The pressure is sought at which the volume per atom of BeSe (NiAs type) reaches 13.931 Å³, within 0.050 Å³. This is answered by calculations with HSE06 in VASP 6.6.1. Runs are possible only at 0, 2, 4, 6 and 8 GPa.

The first run is made at 4 GPa. It gives 14.017 Å³. 6 GPa is chosen next. The reason is that the current value is too high and pressure lowers the volume per atom. The run at 6 GPa gives 13.779 Å³. No setting meets the tolerance. The target of 13.931 Å³ lies between the results of 4 GPa and 6 GPa, which are neighbours among the available settings. Neither result is close enough. The nearest is obtained with 4 GPa, at 14.017 Å³. A straight line between the two results reaches the target at about 4.7 GPa.